### Finding the strain along [001] under uniaxial stress at which CsRbTeI6 (F-43m) attains a target band gap

The question here is at which strain along [001] under uniaxial stress the band gap of CsRbTeI6 (F-43m) reaches 1.24 eV, within 0.01 eV. I answered it with SCAN calculations in VASP. The crystal structures were relaxed beforehand with a different method, PBEsol. Only a fixed set of settings could be run, namely 0, +1.5, +3 and +4.5 %.

At +1.5 %, the first calculation yielded 1.32 eV. The value was too high. Since one run alone does not indicate the direction, a second run followed at +3 %, giving 1.28 eV. The last two runs, joined by a straight line, point to about +4.5 %. I therefore calculated at +4.5 % and obtained 1.24 eV. The result meets the target of 1.24 eV within the tolerance, which ended the search after three runs.